The question for this entry: at which biaxial strain in the (0001) plane does the volume per atom of MgTe (wurtzite) reach 33.2 Å³, within 0.1 Å³? We answer it with PBE calculations in GPAW 26.7.0. Runs are possible only at -4.5, -3, -1.5 and 0 %.

The first run, at 0 %, gives 34.4 Å³. The value so far is too high. Since stretching a crystal usually gives it more volume, the next setting to try is −1.5 %, which gives 33.8 Å³. A linear estimate from the last two runs points to about −3.0 %. We run at the closest available setting, −3 %, and get 33.2 Å³. That is within the tolerance, so the search ends here.